Target: a density of 5.35 g/cm³, within 0.10 g/cm³. The candidates are 12 crystals of space group P-62m that contain nitrogen. We run rev-vdW-DF2 calculations in Quantum ESPRESSO, one crystal after another.

For all candidates, the mean atomic mass is known in advance:

| candidate | mean atomic mass (u) |
|---|---|
| Ga5BN6 | 36.96 |
| BSbN2 | 40.15 |
| B6PN5 | 13.82 |
| AlBN2 | 16.45 |
| GaBN2 | 27.14 |
| B6AsN5 | 17.48 |
| InBN2 | 38.41 |
| B6SbN5 | 21.39 |
| GaB5N6 | 17.32 |
| AlB5N6 | 13.76 |
| ScBN2 | 20.95 |
| InB5N6 | 21.08 |

We pick candidates using earlier results for crystals of space group P-62m that contain nitrogen. In that group, mean atomic masses and densities mostly rise together.

Candidate 1 is B6SbN5. It gives 3.25 g/cm³. The value falls short. BSbN2 has a higher mean atomic mass, namely 40.15 u. We calculate it and get 5.39 g/cm³. This crystal meets the target of 5.35 g/cm³ within the tolerance. We stop here, after two runs.